Question: at which pressure does the volume per atom of In2Cu (CdI2 type) come to 19.063 Å³, within 0.060 Å³? I answer it with PET-MAD-S 1.6 calculations in UPET. Only 0, 1, 2 and 4 GPa can be computed, so I stay with those.

At 0 GPa the result is 20.286 Å³. Current result: too high. Because pressure lowers the volume per atom, the next setting is 2 GPa. It gives 19.632 Å³. The last two points, joined by a straight line, put the target near 3.7 GPa. Closest available: 4 GPa. It gives 19.090 Å³. That meets the target of 19.063 Å³, and I end the search.